This section describes a search among 12 crystals that contain tellurium for one whose effective hole mass equals 0.188 mₑ, within 0.010 mₑ. Each candidate is calculated individually with MS2 in GPAW. Earlier calculations provide the band gap for every candidate, as summarised in the following table.

| candidate | structure | band gap (eV) |
|---|---|---|
| ZnTe | zinc blende | 1.6 |
| Cd4TeSeS2 | Cm | 0.8 |
| CdTe | zinc blende | 1.0 |
| Li2Te | antifluorite | 2.8 |
| BeTe | zinc blende | 2.3 |
| AlGaAg2Te4 | I-4 | 1.0 |
| Na2Te | antifluorite | 2.7 |
| AlGaCdTe4 | I-4 | 1.7 |
| PbTe | rock salt | 0.6 |
| LiInTe2 | P-4m2 | 1.3 |
| Zn4TeSeS2 | Cm | 1.3 |
| Mg3Te2Se | P3m1 | 2.5 |

For crystals that contain tellurium, previous results indicate that the effective hole mass is mostly larger where the band gap is larger. The next candidate is chosen on this basis. Starting with ZnTe, the result obtained is 0.212 mₑ. As the result is too high, a candidate with a smaller band gap is taken next. For LiInTe2 (1.3 eV), the calculation gives 0.361 mₑ. For LiInTe2, the value departs from the target rather than approaching it. This indicates that other factors besides the band gap play a role. The search goes on. Being above the target, this result points to a crystal with a smaller band gap. PbTe, whose band gap is 0.6 eV, gives 0.089 mₑ. This is too low, so a crystal with a larger band gap is chosen next: CdTe, with a band gap of 1.0 eV. It gives 0.190 mₑ. With this result the search is complete after four runs. The crystal matches 0.188 mₑ within the tolerance.